### Matching a target formation energy within crystals that contain hafnium

Search among 13 crystals that contain hafnium for a formation energy of -1.7752 eV/atom within 0.1000 eV/atom, calculating one candidate at a time with PBEsol in VASP 6.6.1.

Earlier calculations give the mean nearest-neighbour distance of each candidate:

| candidate | structure | mean nearest-neighbour distance (Å) |
|---|---|---|
| Zr2HfN3 | P-6m2 | 2.2620 |
| Hf4Si3Ge | P2/m | 2.7055 |
| Hf2TiGeO8 | P2/m | 1.9572 |
| Hf2RuC | P6_3/mmc | 2.3854 |
| Zr2Hf2CN3 | Cm | 2.2551 |
| Hf4GaN3 | P6_3/mmc | 2.3064 |
| Ba3HfPb2O9 | Amm2 | 2.2702 |
| HfSnO4 | I4_1/amd | 1.9674 |
| HfTi2WSi4 | Pm | 2.4833 |
| ZrHfW2N4O4 | Cm | 1.9359 |
| Zr4Hf2TiNbO16 | Imm2 | 2.0359 |
| HfNb2O6 | P-3m1 | 2.1233 |
| HfRuN2 | P4/mmm | 2.1902 |

Earlier results for crystals that contain hafnium show that those with a larger mean nearest-neighbour distance mostly have a higher formation energy. This guides the choice.

1. Run 1 is HfNb2O6, with formation energy at -2.8535 eV/atom.
2. The result is too low, so Hf2RuC follows, its mean nearest-neighbour distance larger at 2.3854 Å. Result -0.5917 eV/atom.
3. By a straight line through the last two points, the target lies near 2.2483 Å in mean nearest-neighbour distance. Zr2Hf2CN3 (2.2551 Å) is nearest and gives -1.7653 eV/atom.

That meets the target. The search ends with this crystal after three runs.